This search went through 11 crystals of space group I-4m2 to find one with a Debye temperature of 286.4 K, within 6.0 K, with the Debye temperature obtained for each candidate in turn from GFN1-xTB calculations in tblite 0.8.0.

Earlier calculations had given the volume per atom for every candidate. The values were as follows.

| candidate | volume per atom (Å³) |
|---|---|
| AlGa2As3 | 23.2 |
| Si4Ge5Sn | 24.0 |
| Ga2InAs3 | 24.5 |
| Al2GaAs2P | 22.2 |
| Si2Sn | 25.1 |
| AlIn4P5 | 25.4 |
| Si4PbC5 | 12.3 |
| AlGa4As4N | 20.9 |
| Al5AsP4 | 21.5 |
| Al3As2P | 21.5 |
| Al2InP3 | 23.1 |

We used a trend seen in earlier results for crystals of space group I-4m2: a larger volume per atom mostly went with a lower Debye temperature.

The search began with Si4Ge5Sn. Its Debye temperature was calculated as 328.5 K.

Because the last result was too high, AlIn4P5, with a larger volume per atom of 25.4 Å³, was calculated next and gave 285.9 K.

This crystal met the requirement, and no further candidates were checked.